### Finding the biaxial strain in the (010) plane that gives AlAgSeS (Cc) a desired mean nearest-neighbour distance

Suppose we need the mean nearest-neighbour distance of AlAgSeS (Cc) to be 2.3788 Å, within 0.0010 Å. Calculations with PBE in VASP tell us which biaxial strain in the (010) plane achieves this. Calculations are available only at the following settings: -1.5, -0.75, 0, +0.75 and +1.5 %.

The search opens with a run at -1.5 %, which gives 2.3718 Å. With the result too low, we can rely on a simple physical fact: stretching a crystal usually moves its atoms apart. The setting that this suggests next is -0.75 %, and it gives 2.3785 Å. That is close enough to the target of 2.3788 Å, and the search stops.